We have 12 crystals that contain thallium and want one with a density of 6.30 g/cm³, give or take 0.06 g/cm³. The density is calculated with r2SCAN+D3(BJ), using VASP 6.6.1, for one crystal at a time.

To guide the search we use the mean atomic mass, already known for each candidate and listed below.

| candidate | structure | mean atomic mass (u) |
|---|---|---|
| Al3Tl3TeSe5 | Cm | 101.4 |
| Tl8TeSe4S3 | P3m1 | 135.9 |
| Ga3Tl3TeSe5 | Cm | 112.1 |
| GaTlS2 | P-6m2 | 84.6 |
| GaTlS2 | P3m1 | 84.6 |
| GaTlTeSe | P-6m2 | 120.2 |
| AlGa2Tl3Se3S3 | Cm | 92.7 |
| BaTl2O2 | R-3m | 115.6 |
| GaTlTeSe | P-3m1 | 120.2 |
| GaTlSeS | P-6m2 | 96.3 |
| AlGa2Tl3TeSe5 | Cm | 108.5 |
| NaTlF2 | R-3m | 66.3 |

Earlier results for crystals that contain thallium suggest a trend: a higher mean atomic mass usually comes with a higher density. The choice of candidates follows this trend. For Ga3Tl3TeSe5, our first candidate, the calculation gives 6.50 g/cm³. Since we are above the target, we move to a lower mean atomic mass. The candidate is AlGa2Tl3TeSe5 (108.5 u), and it gives 6.30 g/cm³. That is within the tolerance, so this crystal is the one we wanted.